Calculations with SevenNet-l3i5, carried out in SevenNet, are used to find the strain along [1-100] under uniaxial stress at which InP (wurtzite) has a uniaxial stress of 0.69 GPa, to within 0.10 GPa. At settings other than -1.6, -0.8, +0.8 and +1.6 %, no runs could be done.

At +1.6 %, the first calculation yields 1.42 GPa. The current result is too high, and more stretching needs more tensile stress. This fixes the side on which the next setting is chosen. At -0.8 % the calculation gives -0.77 GPa. By a linear estimate based on the last two runs, the target lies at about +0.80 %. The next run is therefore at +0.8 %, with the result 0.74 GPa. This lies within the tolerance, and the search ends after three runs.

The runs are summarized below in the order in which they were performed.

```
strain (%)  uniaxial stress (GPa)
1.6                          1.42
-0.8                        -0.77
0.8                          0.74
```